**Determination of the biaxial strain in the (0001) plane required for a target density of states near the Fermi level in ZrMoN2 (P-6m2)**

Calculations at the PBE level with FLEUR were used to find the biaxial strain in the (0001) plane for which the density of states near the Fermi level of ZrMoN2 (P-6m2) equals 0.503 states/eV per atom to within 0.006 states/eV per atom. Prior to these calculations, all structures were relaxed at the PBEsol level. No runs are possible at settings other than -1, -0.5, 0, +0.5 and +1 %.

A value of 0.472 states/eV per atom resulted from the initial run at −0.5 %.

As the result fell short of the target and one run does not indicate the direction, a second calculation was performed at +0.5 %, yielding 0.537 states/eV per atom.

A straight line through the last two runs reaches the target at about −0.02 %. The nearest available setting, 0 %, gave 0.507 states/eV per atom.

The deviation from the target of 0.503 states/eV per atom is smaller than the tolerance, and the search was stopped at this point.